Search for a target formation energy among crystals of space group P2/m

I look among 9 crystals of space group P2/m for one with a formation energy of 0.334 eV/atom, to within 0.040 eV/atom. Each candidate is calculated in turn with PET-OMat-S in UPET. The candidates with their known mean atomic mass:

| candidate | mean atomic mass (u) |
|---|---|
| FeRuTe2Se2 | 95.01 |
| SrYbMg4Sb4 | 84.49 |
| Fe2Co2NiPd3 | 75.94 |
| HfTiNb2N4 | 58.52 |
| ZrNb5 | 92.63 |
| Sc2AlGa3N6 | 34.18 |
| Li4LaNbN4 | 31.56 |
| SrHf5 | 163.34 |
| BaSrMg4Sb4 | 80.92 |

My choice follows earlier results for crystals of space group P2/m, in which a higher mean atomic mass mostly came with a higher formation energy. Run 1 is Sc2AlGa3N6, giving −0.812 eV/atom. Too low. I switch to a higher mean atomic mass, choosing FeRuTe2Se2 at 95.01 u: −0.255 eV/atom. Taking the last two results as a straight line, the target lies at a mean atomic mass near 159.33 u, so I calculate SrHf5 (163.34 u) next: 0.348 eV/atom. That is the one. I stop here.